The volume per atom of Ga2Ge2Te5 (P-3m1) is calculated at several values of biaxial strain in the (0001) plane with rev-vdW-DF2 in VASP, until it reaches 27.28 Å³ to within 0.02 Å³. The settings open to calculation are limited to 0, +0.8, +1.6 and +2.4 %.

The search begins at 0 %, which gives 27.11 Å³. At this stage the result is too low. It is known that stretching a crystal usually gives it more volume, so the search moved to +1.6 %, which gave 27.43 Å³. The last two runs, joined by a straight line, reach the target at approximately +0.85 %. The next run is therefore at +0.8 %, which gives 27.29 Å³. The result is within the tolerance, and no further runs are needed.